I wanted to know at which pressure the change in volume per atom of GeSb2Se4 (I-4m2) reaches -6.38 %, within 0.40 %. I answered this with calculations using PBE in VASP. My runs can be set up at 2, 4, 6 and 8 GPa and nowhere else.

I started at 8 GPa, which gives -11.43 %. My first run used a setting at one end of the range, and its value came out too low. That leaves only the settings on one side, so I ran 4 GPa next. It gives -6.59 %. The result meets the target of -6.38 % within the tolerance, so the search ends after two runs.